# Locating the pressure at which Mg3CdO4 (Pm-3m) attains a given minimum direct gap

The aim was to find the pressure for which Mg3CdO4 (Pm-3m) has a minimum direct gap of 3.36 eV, to a tolerance of 0.02 eV. Calculations were carried out with LDA in FLEUR. The crystal structures used in these calculations had previously been relaxed with PBEsol. Runs are available at 0, 1.5, 3, 4.5 and 6 GPa and at no other settings.

The first run was performed at 0 GPa and gave 3.05 eV. An extreme setting was used for the first run, and its value fell short of the target. The remaining candidates therefore all lay to one side of it. Moving to 1.5 GPa gave 3.13 eV. A straight line through the last two points reaches the target at about 5.8 GPa. The nearest available setting is 6 GPa, which gave 3.36 eV. The result is within the tolerance, and no further runs were needed. In total the search took three runs.